Using RPBE in SIESTA 5.4.2, we look for the biaxial strain in the (11-20) plane at which In3BiO6 (R3) has a minimum direct gap of 2.424 eV, give or take 0.003 eV. For the structures, we relied on a prior relaxation with PBEsol. The settings we can compute are limited to -2, -1, 0, +1 and +2 %.

We start at 0 %, which gives 2.400 eV.

This is below the target, and one point is not enough to show which way to move. A second run at -1 % gives 2.376 eV.

The linear estimate from the last two runs is about +1.0 %. The nearest setting we can use is +1 %, and it gives 2.418 eV.

We are getting closer but have not reached the target yet, so we continue to +2 %, which gives 2.432 eV.

Neither +1 % nor +2 % gets within the tolerance of the target, although 2.424 eV sits between their results and the two settings are neighbours. The closer result belongs to +1 %, at 2.418 eV. Drawing a straight line between the two results, the target would be reached at about +1.4 %.